# Al2SbAs (P3m1): finding the biaxial strain in the (0001) plane that gives the wanted minimum direct gap

I wanted the biaxial strain in the (0001) plane at which Al2SbAs (P3m1) has a minimum direct gap of 0.991 eV, to within 0.005 eV. To find it, I ran r2SCAN in the unnamed code. Runs are possible at -3, -2, -1 and 0 % and at no other settings.

First run: 0 %, result 0.879 eV. Since the starting setting was already an extreme one and the result was too low, I could only move in one direction. The next run, with -1 %, gives 0.943 eV.

From a linear estimate over the last two runs, the target should be near -1.8 %. The nearest setting I can use is -2 %: 0.988 eV. The target of 0.991 eV is met within the tolerance, and the search stops.